Which of 11 films with (110) faces has an electron affinity of 3.8 eV, within 0.1 eV? We answer this one candidate at a time. Each calculation uses PBEsol in GPAW 26.7.0. Before these calculations, the structures had been relaxed with r2SCAN. Each candidate's band gap was calculated before. The values are listed here.

| candidate | crystal structure | film | band gap (eV) |
|---|---|---|---|
| BeSiAs2(110) | I-42d | 15.1 Å | 0.429 |
| ZrSeS(110) | Imma | 10.7 Å | 0.553 |
| InSb(110) | zinc blende | 9.2 Å | 0.783 |
| LiCl(110) | rock salt | 8.9 Å | 5.080 |
| GaAs(110) | zinc blende | 14.3 Å | 0.763 |
| MgPb2Te2Se(110) | I4mm | 6.3 Å | 0.661 |
| ZnTe(110) | zinc blende | 4.4 Å | 2.471 |
| Li3ICl2(110) | I4/mmm | 8.2 Å | 4.996 |
| SrMgSe2(110) | P4/mmm | 11.8 Å | 1.070 |
| ZnSnSb2(110) | I-42d | 4.4 Å | 0.564 |
| TiRhAs(110) | half-Heusler | 8.2 Å | 0.153 |

Earlier results for films with (110) faces show a pattern. Those with a larger band gap mostly have a smaller electron affinity. This guides the choice.

The search begins with BeSiAs2(110). It gives 4.6 eV. The value is too high. We choose SrMgSe2(110), whose band gap is larger, at 1.070 eV. It returns 3.5 eV. The linear estimate from the last two results is a band gap of about 0.895 eV. The closest remaining candidate is InSb(110), with 0.783 eV. Its result is 3.7 eV. This matches the target of 3.8 eV. The crystal sought is found after three runs.